Search among crystals of 6 elements for a crystal with a given volume per atom

Candidates from 12 crystals of 6 elements are calculated one by one with PBEsol in VASP 6.6.1 until one has a volume per atom of 24.63 Å³ within 0.70 Å³. The table gives the known mean atomic mass of each candidate.

| candidate | mean atomic mass (u) |
|---|---|
| Ba2Sr2Zr2SnPbO12 (P-4m2) | 58 |
| SnPbBiSbCl2O4 (Amm2) | 79 |
| Al2InBSb2AsP (Pm) | 66 |
| Ga2CuAgTe2SeS (P1) | 85 |
| CsKAgBiI5Br (Imm2) | 120 |
| CsKAg4IBrCl4 (Pm) | 79 |
| BaPbC2S2N2Cl2 (Pm) | 53 |
| Li2MgPbAsPO8 (P3) | 34 |
| Sr2ZrTi2SnPb2O12 (I4mm) | 54 |
| Zn4BeCdHg2Te4Se4 (Fmm2) | 101 |
| MgZnHg6Te6SeS (R3m) | 136 |
| Al2GaInSbAsP2 (Pm) | 62 |

For crystals of 6 elements, earlier results indicate that the volume per atom is mostly larger where the mean atomic mass is higher. This guides the choice. Ba2Sr2Zr2SnPbO12 comes first and gives 14.43 Å³. Too low. The next candidate has a higher mean atomic mass: Zn4BeCdHg2Te4Se4, at 101 u, gives 26.45 Å³. The straight line through the last two results reaches the target near a mean atomic mass of 94 u. The nearest candidate left is Ga2CuAgTe2SeS (85 u), with 24.54 Å³. The search therefore ends here, with this crystal as the one sought.